## Matching a target shear modulus within a set of crystals of space group Pm

This page tracks a search through 12 crystals of space group Pm for a shear modulus of 17.23 GPa within 1.00 GPa, with each candidate calculated separately in SevenNet at the SevenNet-0 level.

Earlier calculations already give the mean nearest-neighbour distance of each candidate, as listed in the table below.

| candidate | mean nearest-neighbour distance (Å) |
|---|---|
| CuAgPdSn | 2.7571 |
| AlGa3SbAs3 | 2.5066 |
| ZrHfGe2O8 | 1.8558 |
| Cu3Ag3Sn2 | 2.7818 |
| Zr4Pt3RuSi4 | 2.5774 |
| Pt4Si3Ge3 | 2.4398 |
| AlGaSbP | 2.4684 |
| Ni2PdIrGe4 | 2.4120 |
| NiIr3Si4 | 2.4022 |
| YAl4Ga4InN10 | 2.1007 |
| Mg7HgTe8 | 2.8145 |
| In8As5P3 | 2.6100 |

For crystals of space group Pm, earlier results suggest that the mean nearest-neighbour distance and the shear modulus mostly move in opposite directions, so those with a larger mean nearest-neighbour distance tend to have a lower shear modulus. This guides the choice.

1. The first candidate is ZrHfGe2O8, and its shear modulus comes out as 48.13 GPa.
2. Because the result is too high, we choose Ni2PdIrGe4 next, whose mean nearest-neighbour distance of 2.4120 Å is larger. Its value is 26.07 GPa.
3. A straight line through the last two results puts the target at a mean nearest-neighbour distance of about 2.6349 Å. Of the remaining candidates, In8As5P3 comes nearest with 2.6100 Å, and it gives 20.16 GPa.
4. Drawing a straight line through the two latest results suggests a mean nearest-neighbour distance of roughly 2.7082 Å. The closest remaining crystal is CuAgPdSn, at 2.7571 Å, which yields 17.34 GPa.

With this result the search is complete, as this crystal is the one we set out to find.